Tuning the volume per atom of SrTiO3 (I4/mcm) by biaxial strain in the (001) plane

At which biaxial strain in the (001) plane does the volume per atom of SrTiO3 (I4/mcm) equal 11.621 Å³, within 0.020 Å³? PBEsol calculations in Quantum ESPRESSO are used to answer this. Runs are available at -3, -2, -1 and 0 % and at no intermediate or further settings.

The first calculation is done at 0 % and gives 11.772 Å³. It is known that stretching a crystal usually gives it more volume. With the current value too high, this points to −2 % as the next setting. The run gave 11.474 Å³. A linear estimate from the last two results gives about −1.0 %. The closest setting that can be used is −1 %, and it gives 11.620 Å³. This is sufficiently close to the target of 11.621 Å³, so the search ends after three runs.